At which strain along [11-20] under uniaxial stress does the volume per atom of GaIn3As3P (R3m) come to 26.25 Å³, within 0.02 Å³? Calculations with GFN1-xTB in tblite are used to answer this. The available settings were limited to -3, -1.5, 0, +1.5 and +3 %.

Starting at 0 %, the calculation gives 26.20 Å³. The value so far is too low. Since stretching a crystal usually gives it more volume, the next setting is +3 %, which gives 26.44 Å³. Between 0 % and +3 % the value crosses the target. The next run, at +1.5 %, gives 26.32 Å³. Between 0 % and +1.5 %, two neighbouring settings, the result passes through 26.25 Å³, but neither one lies within the tolerance. The nearest result is 26.20 Å³ for 0 %. A straight line between them would reach the target at roughly +0.6 %.